We have 10 crystals that contain molybdenum and want one whose density is 9.158 g/cm³, plus or minus 0.100 g/cm³. One candidate at a time, we calculate it with r2SCAN in VASP.

For each candidate the mean atomic mass is already available, as listed below.

```
candidate   structure  mean atomic mass (u)
Ba2WMoO8          I-4                 56.87
MoAs2            C2/m                 81.93
VMo3            Fm-3m                 84.70
LiMoN2           R-3m                 32.73
Ti2Mo2CN         Imm2                 52.28
Nb5MoB3C3        P3m1                 52.41
Nb2PtIrMo4         Pm                119.61
Ti2PtMoSi4         Pm                 62.39
TiNb2Mo5           Cm                 89.18
NbMoAs4          P2/m                 81.42
```

For crystals that contain molybdenum, the mean atomic mass and the density have mostly risen together in earlier results: a higher mean atomic mass, a higher density. That tells us where to look next. The first candidate is Ti2Mo2CN, which gives 6.864 g/cm³. Too low. We go to a higher mean atomic mass and take MoAs2, whose mean atomic mass is 81.93 u. That gives 8.014 g/cm³. Using a straight line through the two latest results, we'd want a mean atomic mass of about 111.43 u. Among those left, Nb2PtIrMo4 is nearest at 119.61 u, and its result is 12.397 g/cm³. If we draw a straight line through the last two points, the target sits at a mean atomic mass near 91.76 u. The closest remaining candidate is TiNb2Mo5, at 89.18 u, which gives 9.146 g/cm³. That meets the target of 9.158 g/cm³ within the tolerance, so this crystal is the answer. The search took four runs.